# Finding the strain along [1-100] under uniaxial stress that gives ZrHf4CN4 (R3m) a chosen mean nearest-neighbour distance

The question is this. At which strain along [1-100] under uniaxial stress does the mean nearest-neighbour distance of ZrHf4CN4 (R3m) reach 2.2541 Å, within 0.0006 Å? We answer it with calculations using PET-OMat-S in UPET. Not every setting can be computed. The runs are limited to -1.2, 0, +1.2 and +2.4 %.

The first run, at 0 %, gives 2.2651 Å. Here the result is too high. Since stretching a crystal usually moves its atoms apart, we can tell where to look rather than guess. The next run uses −1.2 %, and it yields 2.2542 Å. This meets the target of 2.2541 Å within the tolerance. The search took two runs.